Aim of these runs: find the share of Sc replaced by Y at which the bulk modulus of Sc2InN3 (Pmmm) comes to 177.8 GPa within 0.7 GPa. Method: MACE-MPA-0, program: MACE. Runs are possible at 25, 50, 75 and 100 % only, so I have to work with those points.

The first setting I try is 75 %. Result: 154.9 GPa. The value is below the target, but one point is not enough to know which way to go. At 25 % I get 178.0 GPa. That is inside the tolerance, and I need no further runs. From interpolation between the runs, 177.8 GPa itself would fall at about 25.4 %.